Which of 11 crystals that contain magnesium has a band gap of 3.080 eV, within 0.100 eV? The band gap is calculated for one candidate at a time with PBE in CP2K.

For all candidates, the mean atomic mass is available in advance, as follows.

\begin{tabular}{lr}
\hline
candidate & mean atomic mass (u) \\
\hline
Mg4ZnO5 (Immm) & 24.26 \\
Mg2Zn2CdO5 (Cm) & 37.18 \\
MgZn2Ni (P4/mmm) & 53.44 \\
YMgScOs (F-43m) & 87.10 \\
Mg5ZnSi2O10 (C2/m) & 22.39 \\
MgPtSe2 (C2/m) & 94.33 \\
MgIn (P4/mmm) & 69.56 \\
Sr2MgNb2PbO9 (P-3m1) & 49.10 \\
MgCu2Si2O6 (R-3) & 27.60 \\
Mg3Br4F2 (I4/mmm) & 47.84 \\
MgZr2ZnO6 (R3) & 36.81 \\
\hline
\end{tabular}

Earlier results for crystals that contain magnesium show that those with a higher mean atomic mass mostly have a smaller band gap. This relation guides the choice of the next candidate. The first result, for Mg4ZnO5, is 2.969 eV. Since the value falls short of the target, the next candidate has a lower mean atomic mass. This is Mg5ZnSi2O10 (22.39 u), which yields 3.062 eV. This is the crystal that was sought, and the search ends here.